This section determines, by PBEsol calculations in Quantum ESPRESSO 7.5, the strain along [111] under uniaxial stress that brings the phonon-limited hole mobility at 300 K along the stress of ZnS (zinc blende) to 101 cm²/(V s) within 6 cm²/(V s). For the mobility, the bands were fitted to HSE06 in VASP, and the electron–phonon couplings come from a GGA in Quantum ESPRESSO. Only the settings -1.5, -0.75, 0, +0.75 and +1.5 % can be computed.

At 0 % the calculation yields 48 cm²/(V s).
Too low. With one point the direction is undetermined, so the next run is at −1.5 %: 140 cm²/(V s).
From the last two runs a linear estimate gives about −0.86 %, so the next run is at −0.75 %, the nearest setting to it. It returns 104 cm²/(V s).
The tolerance is met, and no further runs are needed. The search took three runs.